This search uses PBEsol+D3 in SIESTA to find the biaxial strain in the (111) plane at which SrO (rock salt) reaches a mean nearest-neighbour distance of 2.5395 Å within 0.0010 Å. The available settings are -1, -0.5, 0, +0.5 and +1 %. Any answer therefore has to be one of these values.

The first run, at 0 %, gives 2.5510 Å. The result so far is too high. Since stretching a crystal usually moves its atoms apart, the next setting should lie on the side that corrects this, so we ran -1 %, which gave 2.5400 Å. At -1 % we get 2.5400 Å, close enough to 2.5395 Å, so the search ends after two runs.